The question is which of 11 crystals that contain iridium has a density of states near the Fermi level of 1.21 states/eV per atom, within 0.04 states/eV per atom. Candidates were calculated one after another with LDA using SIESTA 5.4.2. Before the present calculations, all structures had been relaxed using r2SCAN. The following table gives the known mean atomic mass of every candidate.

```
candidate          mean atomic mass (u)
IrW (Cmmm)                          188
NiIrSiGe (Pmm2)                      88
Al2RhIr (P4/mmm)                     87
IrMo3 (Pm-3n)                       120
CuPt4Ir (I422)                      173
IrRu3 (Imm2)                        124
AlCu2Ir (R3m)                        87
PtIr7 (Fmm2)                        193
IrW (Pmma)                          188
Co3IrMo4 (Pmm2)                      94
VIr3 (Cu3Au type)                   157
```

The selection was guided by earlier results for crystals that contain iridium, in which a higher mean atomic mass is mostly accompanied by a higher density of states near the Fermi level.

The first candidate is IrRu3, whose density of states near the Fermi level was calculated as 0.82 states/eV per atom. Too low a result led to the choice of a crystal with a higher mean atomic mass, namely CuPt4Ir (173 u), which yielded 1.23 states/eV per atom. This crystal is thus the one that was looked for, and no further candidates were calculated.